We ask at which strain along [001] under uniaxial stress the volume per atom of Co3NiSi8 (C2/m) reaches 12.491 Å³, within 0.010 Å³, and answer this with r2SCAN+rVV10 calculations in the unnamed code. It should be kept in mind that the calculations were restricted to -3.6, -2.4, -1.2 and 0 %.

The first run, at 0 %, gives 12.513 Å³.
The current value is too high, and the physics offers a clear guide here: stretching a crystal usually gives it more volume. Following this, the search turns to -2.4 %, where the value is 12.401 Å³.
Since the results at -2.4 % and 0 % bracket the target, we try -1.2 %, which lies between them, and obtain 12.457 Å³.
It is not possible to reach 12.491 Å³ within the tolerance with the available settings. The two neighbouring settings -1.2 % and 0 % give results on either side of it, the closer being 0 % at 12.513 Å³. Taking a straight line between them, the target would correspond to about -0.5 %.

The following table summarizes each of the runs described above, in order of execution.

```
strain (%)  volume per atom (Å³)
0                         12.513
-2.4                      12.401
-1.2                      12.457
```